### Finding the biaxial strain in the (001) plane that brings ZnTe (zinc blende) to a chosen volume per atom

To find where the volume per atom of ZnTe (zinc blende) comes to 28.123 Å³, within 0.030 Å³, we vary the biaxial strain in the (001) plane and calculate each setting with PBEsol in VASP 6.6.1. Only the settings -0.8, 0, +0.8 and +1.6 % are available for calculation.

A first calculation at 0 % yields 27.938 Å³.

The value so far is too low. Since stretching a crystal usually gives it more volume, the next run moves to +0.8 %, which gives 28.130 Å³.

This result lies close enough to the target of 28.123 Å³, and the search ends after two runs.

To reach precisely 28.123 Å³, interpolation between the runs suggests a setting of about +0.771 %.